**Screening crystals that contain gallium for minimum direct gap**

Which of 12 crystals that contain gallium has a minimum direct gap of 1.78 eV, to within 0.07 eV? The minimum direct gap is obtained candidate by candidate from r2SCAN+D3(BJ) calculations in GPAW 26.7.0.

The mean nearest-neighbour distance of every candidate is known from earlier calculations and is given in the following table.

```
candidate         mean nearest-neighbour distance (Å)
Ga3As2P (Imm2)                                   2.39
GaTlS2 (P3m1)                                    2.47
GaIn3Te4 (Pm)                                    2.72
Ga2AsP (P3m1)                                    2.39
Ga2AsP (R3m)                                     2.38
Ga3AlN4 (P-43m)                                  1.92
Ga2SeS (P-6m2)                                   2.40
Ga3SbAs2 (I-4m2)                                 2.49
AlGaTlP3 (P3m1)                                  2.39
Ga2SeS (P6_3mc)                                  2.40
Ga3AsP2 (P3m1)                                   2.37
GaN (NiAs type)                                  2.13
```

Earlier calculations on crystals that contain gallium indicate that mean nearest-neighbour distance and minimum direct gap mostly move in opposite directions: a larger mean nearest-neighbour distance usually accompanies a smaller minimum direct gap. The candidates are chosen accordingly.

GaN is taken first and gives 2.31 eV.

A result above the target calls for a crystal with a larger mean nearest-neighbour distance. The next candidate, Ga3AsP2 (2.37 Å), gives 1.78 eV.

This crystal thus meets the target of 1.78 eV within the tolerance and ends the search after two runs.